Screening crystals of space group R32 by minimum direct gap

The question is which of 9 crystals of space group R32 has a minimum direct gap of 1.438 eV, within 0.080 eV. We calculate the minimum direct gap one candidate at a time with PBE in SIESTA. The crystal structures had been relaxed beforehand with PBEsol.

The mean atomic mass of each candidate is already known and is listed below.

| candidate | mean atomic mass (u) |
|---|---|
| CaZrAl2O6 | 28.1 |
| BaTiAl2O6 | 33.5 |
| Al3InO6 | 29.2 |
| LaSc2InO6 | 44.0 |
| LuAl2BO6 | 33.6 |
| SrSc2ZrO6 | 36.5 |
| BaZrAl2O6 | 37.9 |
| SrZrAl2O6 | 32.9 |
| SnPbO3 | 74.8 |

For crystals of space group R32, earlier results point to a trend: as the mean atomic mass goes up, the minimum direct gap mostly goes down. So a higher mean atomic mass suggests a smaller minimum direct gap, and we pick accordingly.

For the first candidate, BaZrAl2O6, the minimum direct gap is 3.109 eV.

Above target, so on to SnPbO3, where the mean atomic mass is higher (74.8 u). It gives 1.426 eV.

That matches the target of 1.438 eV, and the search ends with this crystal.